Here the question is which of 10 crystals that contain gallium gives an effective electron mass of 0.09 mₑ. A deviation of 0.01 mₑ is allowed. The effective electron mass is calculated candidate by candidate, using r2SCAN in GPAW 26.7.0. The band gap of every candidate is known from earlier calculations. Here they are.

| candidate | structure | band gap (eV) |
|---|---|---|
| GaAl3As4 | Cm | 1.5 |
| Al3Ga3In2As8 | C2 | 1.0 |
| GaAlN2 | Cm | 3.6 |
| Ga2HgSe4 | I-4 | 1.5 |
| CsGaCl3 | Fm-3m | 1.9 |
| Al2GaIn2SbAs4 | Cm | 0.9 |
| Ga2CdSiAs4 | I-42m | 0.8 |
| Al2GaCd3As3Se3 | Cm | 1.3 |
| NaGaS2 | I-42d | 3.2 |
| AlGa3P4 | P-43m | 1.9 |

Earlier results for crystals that contain gallium show a trend. Those with a larger band gap mostly have a larger effective electron mass. This guides the choice.

Al2GaIn2SbAs4 is calculated first. The result is 0.07 mₑ. The result is below the target. A crystal with a larger band gap is needed. Al3Ga3In2As8 has a band gap of 1.0 eV, and it gives 0.09 mₑ. This is the crystal we were looking for.